At which biaxial strain in the (001) plane does the density of CdPb3S4 (Pmmm) come to 6.87 g/cm³, within 0.01 g/cm³? This question is answered here with PBE calculations in GPAW. Only the settings -1, 0, +1 and +2 % were available for the runs.

At 0 %, the first calculation gives 7.04 g/cm³. Physics gives a clear hint here: stretching a crystal usually lowers its density. With the value too high, the next setting to try was +1 %, and it produced 6.95 g/cm³. From a linear estimate based on the last two runs, the target should be reached at about +1.9 %. Running at the nearest available setting, +2 %, gives 6.86 g/cm³. Since this result lies within the tolerance, the search was complete after three runs.